**Searching films with (100) faces for a set minimum direct gap**

Which of 13 films with (100) faces had a minimum direct gap of 3.701 eV, within 0.100 eV? We calculated one candidate after another with PBEsol in the unnamed plane-wave code. The mean nearest-neighbour distance of each candidate was known from earlier calculations:

| candidate | crystal structure | film | mean nearest-neighbour distance (Å) |
|---|---|---|---|
| Ba2MgAs2(100) | Cmc2_1 | 9.1 Å | 2.834 |
| Cd4HgTe4Se(100) | Imm2 | 9.1 Å | 2.702 |
| Zn5Se2S3(100) | C2 | 8.6 Å | 2.261 |
| Sr2ZnCu2S2O2(100) | I4/mmm | 4.0 Å | 2.191 |
| YTaO4(100) | P2_1 | 10.2 Å | 1.996 |
| TaZn2N3(100) | Cmc2_1 | 4.9 Å | 1.912 |
| Mg2ZnCdSe4(100) | I-42m | 14.8 Å | 2.457 |
| ZrGeO4(100) | C2/m | 16.9 Å | 1.854 |
| Al5As2P3(100) | Imm2 | 3.9 Å | 2.320 |
| LaSbO4(100) | Pbcn | 8.1 Å | 2.022 |
| ZnO(100) | P4_2/mnm | 8.3 Å | 1.886 |
| SrHfO3(100) | Pnma | 11.6 Å | 2.101 |
| Cu2GeS3(100) | Imm2 | 3.7 Å | 2.181 |

We relied on a trend seen earlier for films with (100) faces, where those with a larger mean nearest-neighbour distance mostly had a smaller minimum direct gap.

The first candidate was Cd4HgTe4Se(100), with a minimum direct gap of 1.217 eV. Too low: the next choice was SrHfO3(100), whose mean nearest-neighbour distance was smaller at 2.101 Å. The result was 3.740 eV. This was the crystal being looked for, and the search ended there.